Of 10 crystals that contain nickel, one was sought with a density of states near the Fermi level of 0.27 states/eV per atom, within 0.03 states/eV per atom. The density of states near the Fermi level was calculated candidate by candidate, using r2SCAN in Quantum ESPRESSO. The calculations started from structures already relaxed with PBEsol.

Candidates, with their mean atomic mass already known:

```
candidate              mean atomic mass (u)
NiIrSi (half-Heusler)                    93
Ni2AgAu (Pmm2)                          106
NiSi (CsCl type)                         43
NiSi (rock salt)                         43
MnNi6Pt (P4/mmm)                         75
MnCoNiPd (Pmm2)                          70
CoNiSi2 (Pmn2_1)                         43
Fe6NiPd (P4/mmm)                         63
Co2NiAg (P4/mmm)                         71
MnCoNiPt (Pmmm)                          92
```

The next candidate was chosen using earlier results for crystals that contain nickel, in which a higher mean atomic mass mostly came with a higher density of states near the Fermi level. Started with NiIrSi, which gave 0.76 states/eV per atom. The last result was above the target. Next was Fe6NiPd, chosen for its lower mean atomic mass of 63 u, and it gave 0.63 states/eV per atom. Since the value was too high, the next candidate needed a lower mean atomic mass. NiSi (CsCl type), at 43 u, was run and gave 0.28 states/eV per atom. That matched the target of 0.27 states/eV per atom within the tolerance, and the search among crystals stopped here.